Searching films that contain silicon for a chosen work function

Candidates are calculated one after another until one has a work function of 5.1 eV, within 0.1 eV. The pool holds 10 films that contain silicon. The method is r2SCAN in the unnamed plane-wave code. Each candidate has a mean nearest-neighbour distance from earlier calculations. These values are collected in the table.

| candidate | crystal structure | film | mean nearest-neighbour distance (Å) |
|---|---|---|---|
| ZrPtSi2(100) | Pmn2_1 | 8.1 Å | 2.5290 |
| Ni4PtSi5(001) | – | 14 Å, Pt at the surface | 2.2781 |
| SiC(11-20) | R3m | 4.6 Å | 1.7119 |
| NiPdSi2(010) | Pmc2_1 | 5.9 Å | 2.3282 |
| Si6GeC(11-20) | R3m | 5.5 Å | 2.1629 |
| LaNi2SiSn(100) | I4mm | 6.4 Å | 2.4216 |
| CoNiSi4(10-10) | R-3m | 4.4 Å | 2.2544 |
| CoNiSi2(010) | Pmc2_1 | 5.7 Å | 2.2048 |
| Si3SnC2(11-20) | P3m1 | 5.3 Å | 1.9399 |
| HfTiSi4(010) | Amm2 | 7.2 Å | 2.4783 |

This search draws on earlier results for films that contain silicon. In those, the work function was mostly smaller when the mean nearest-neighbour distance was larger. The next candidate is chosen accordingly.

1. Candidate one is ZrPtSi2(100). The calculated value is 4.1 eV.
2. The target is higher. Hence Si3SnC2(11-20) is tried, whose mean nearest-neighbour distance is smaller at 1.9399 Å. Its value is 4.8 eV.
3. The result falls short. Next comes SiC(11-20), with a smaller mean nearest-neighbour distance of 1.7119 Å. The calculation gives 5.1 eV.

This crystal is the one that was looked for.